At what biaxial strain in the (010) plane does the effective hole mass of SbSBr (Pnma) reach 0.684 mₑ, to within 0.009 mₑ? We answer this with calculations using PBE+D3(BJ) in VASP. It should be borne in mind that the computations are limited to -2, -1, 0, +1 and +2 %.

Starting at +1 %, the result is 0.751 mₑ. The value is above the target. One run alone does not show the direction to move in, so we try −1 % next and obtain 0.658 mₑ. A linear estimate from the last two runs puts the target at roughly −0.4 %. The nearest setting we can use is 0 %, and there the result is 0.689 mₑ. This is within the tolerance, so the search stops here.